Search over pressure for a chosen volume per atom of RuSnAs2 (R3m)

Calculations with TPSS in VASP were used to find at which pressure the volume per atom of RuSnAs2 (R3m) came to 23.71 Å³, within 0.03 Å³. At no setting other than 0, 0.5, 1 and 2 GPa was a run possible.

The search began at 1 GPa, where the calculation gave 24.05 Å³.

The value so far was too high. Since pressure lowers the volume per atom, the next run used 2 GPa, which gave 23.72 Å³.

This met the tolerance, and the search stopped after two runs.